We look for the share of Ti replaced by Cr that brings the formation energy of Ti8CN3 (C222) to -1.2672 eV/atom within 0.0500 eV/atom, calculating with PBE in SIESTA 5.4.2. Calculations are available only at the following settings: 0, 12.5, 75 and 100 %.

At 12.5 %, the starting point, the calculation gives -1.1398 eV/atom. The value is too high so far. To learn how it responds, the next run is at 75 %, giving -0.5545 eV/atom. This went the wrong way. A run on the opposite side, at 0 %, gives -1.2658 eV/atom. That is within the tolerance, and no further run is needed.